Search for the pressure that gives KI (rock salt) the wanted minimum direct gap

Using Quantum ESPRESSO 7.5 with PBEsol, a series of runs for KI (rock salt) was made to locate the pressure that gives a minimum direct gap of 4.11 eV to within 0.03 eV. Runs are restricted to 0, 1.5, 3 and 4.5 GPa.

A value of 4.28 eV is obtained in the first run, at 3 GPa.

To see which way to move from a value that is too high, the setting is changed to 1.5 GPa, where the result is 4.10 eV.

With this value inside the tolerance, the search is complete.